**Locating a desired substitution energy among point defects in crystals that contain aluminium**

The aim was to identify which of 9 point defects in crystals that contain aluminium had a substitution energy of 3.04 eV within 0.10 eV. Candidates were calculated one after the other with r2SCAN in the unnamed code. The following table lists the candidates together with their distance to the site's neighbours, taken from earlier calculations.

```
candidate	crystal structure	defect	mean distance to neighbours (Å)
Al4Ni3Rh	P4/mmm	Co-doped, cell of 32 atoms	2.4613
TaAl4Ir5	P4/mmm	Nb-doped, cell of 40 atoms	2.8660
Ga3AlAs4	Pm-3m	Hg-doped, cell of 32 atoms	2.7984
LiAlO2	P4_12_12	Ga-doped, cell of 32 atoms	1.8378
Al2CoCu	Cmmm	Au-doped, cell of 36 atoms	2.5412
NbAl10Mo	R-3	Si-doped, cell of 48 atoms	2.7842
MnAlO3	P-1	N-doped, cell of 30 atoms	1.9039
AlGaInP3	P3m1	Mg-doped, cell of 24 atoms	2.4963
AlFe3	Fm-3m	Cu-doped, cell of 32 atoms	2.4817
```

Among point defects in crystals that contain aluminium, a larger distance to the site's neighbours had mostly gone with a lower substitution energy in earlier results, and this was used to select the next candidate.

1. The calculation for Cu-doped AlFe3, the first candidate, yielded 0.60 eV.
2. The value lay below the target, and the search moved to a smaller distance to the site's neighbours. The candidate Ga-doped LiAlO2, with a distance to the site's neighbours of 1.8378 Å, gave 3.08 eV.

This crystal was therefore identified as the one sought, and the search ended after two runs.